Locating the pressure at which Al4As3N (Amm2) attains a given change in volume per atom

For Al4As3N (Amm2), the question is which pressure brings the change in volume per atom to -8.13 %, within 0.30 %. This is answered by calculations with PBEsol in VASP 6.6.1. Runs are limited to 2, 4, 6 and 8 GPa, and no intermediate settings are available.

The initial calculation at 4 GPa yields -4.36 %. This is too high, and a single run does not show which way to go, so a second run is made at 8 GPa. It gives -7.93 %. This lies within the tolerance, and the search is complete after two runs in total.